This search looks among 14 zinc-doped crystals for one whose maximum gap near the Fermi level is 0.905 eV within 0.100 eV, calculating candidates one by one with PBEsol in the unnamed code.

For each candidate, the change in volume per atom has already been calculated, and these values are collected in the following table.

```json
[
  {"candidate": "SiO2", "crystal structure": "P4_12_12", "defect": "Zn-doped, cell of 24 atoms", "change in volume (%)": 2.139},
  {"candidate": "AgBC4N4", "crystal structure": "P-43m", "defect": "Zn-doped, cell of 40 atoms", "change in volume (%)": 5.022},
  {"candidate": "Cu2O", "crystal structure": "P4_2/nnm", "defect": "Zn-doped, −1.5% biaxial strain in the (001) plane, cell of 24 atoms", "change in volume (%)": 1.399},
  {"candidate": "TaNbAl2O8", "crystal structure": "Cm", "defect": "Zn-doped, cell of 36 atoms", "change in volume (%)": 1.536},
  {"candidate": "Ga3InN4", "crystal structure": "P6_3mc", "defect": "Zn-doped, cell of 32 atoms", "change in volume (%)": 0.208},
  {"candidate": "Li2ScInO4", "crystal structure": "I-4m2", "defect": "Zn-doped, cell of 32 atoms", "change in volume (%)": 1.942},
  {"candidate": "Al2GaInN4", "crystal structure": "P-42m", "defect": "Zn-doped, +1% biaxial strain in the (001) plane, cell of 32 atoms", "change in volume (%)": 0.540},
  {"candidate": "GaCd2AgTe4", "crystal structure": "I-42m", "defect": "Zn-doped, cell of 32 atoms", "change in volume (%)": -0.509},
  {"candidate": "GaAlSb2", "crystal structure": "R3m", "defect": "Zn-doped, cell of 28 atoms", "change in volume (%)": -0.588},
  {"candidate": "GeO2", "crystal structure": "P3_121", "defect": "Zn-doped, cell of 27 atoms", "change in volume (%)": 1.113},
  {"candidate": "ScAl2InO6", "crystal structure": "R3", "defect": "Zn-doped, cell of 40 atoms", "change in volume (%)": 1.865},
  {"candidate": "Al2Ga4P5N", "crystal structure": "C2", "defect": "Zn-doped, cell of 36 atoms", "change in volume (%)": -0.135},
  {"candidate": "GaCuSiSe4", "crystal structure": "I-4", "defect": "Zn-doped, cell of 35 atoms", "change in volume (%)": -0.240},
  {"candidate": "MgIn4HgS8", "crystal structure": "F-43m", "defect": "Zn-doped, cell of 56 atoms", "change in volume (%)": -1.025}
]
```

Earlier results for zinc-doped crystals show that those with a larger change in volume per atom mostly have a larger maximum gap near the Fermi level, and this guided the choice of candidates. Starting with Zn-doped Li2ScInO4, the calculated maximum gap near the Fermi level is 2.340 eV. The value exceeds the target, so the next candidate has a smaller change in volume per atom. This is Zn-doped Al2GaInN4, with 0.540 %, and it gives 1.732 eV. To bring the result down, we choose a crystal with a smaller change in volume per atom, Zn-doped GaCuSiSe4 at -0.240 %, which gives 1.467 eV. This is too high, so a crystal with a smaller change in volume per atom comes next: Zn-doped MgIn4HgS8, whose change in volume per atom is -1.025 %. It gives 0.959 eV. Since this result lies within the tolerance, the crystal is the one sought, and no further candidates were needed.